For Al2SbP (R3m), the mean nearest-neighbour distance depends on biaxial strain in the (11-20) plane. Which value gives 2.412 Å, within 0.002 Å? PET-OMAD-S calculations in UPET 0.3.1 decide. Each run must use one of the listed settings. These are -2.4, -1.6, -0.8 and 0 %.

We start at 0 %. The result is 2.446 Å. We know that stretching a crystal usually moves its atoms apart. The current value is too high. This points to -1.6 % as the next setting. The result is 2.423 Å. A straight line through the last two runs reaches the target near -2.37 %. The closest available setting is -2.4 %. It gives 2.413 Å. Close enough. The target of 2.412 Å is reached, and the search ends after three runs.

All runs so far appear in the next table. They are given in the order in which they were made.

\begin{tabular}{lr}
\hline
strain (\%) & mean nearest-neighbour distance (Å) \\
\hline
0 & 2.446 \\
-1.6 & 2.423 \\
-2.4 & 2.413 \\
\hline
\end{tabular}